This page records a search for the biaxial strain in the (0001) plane at which the density of Zr4Ti2NbN7 (R-3m) comes to 6.870 g/cm³, with a tolerance of 0.008 g/cm³. All runs use PBE in VASP. Any answer must be taken from the settings that can actually be run, which are -1, -0.5, 0, +0.5 and +1 %.

A first calculation at 0 % yields 6.886 g/cm³.
So far the result is too high, and we know that stretching a crystal usually lowers its density. That points to +0.5 % as the next setting. It gives 6.848 g/cm³.
No setting meets the tolerance. The target of 6.870 g/cm³ lies between the results for 0 % and +0.5 %, which are neighbours among the available settings, but neither is close enough. The nearer of the two is 0 %, at 6.886 g/cm³. A straight line between the two results reaches the target at about +0.21 %.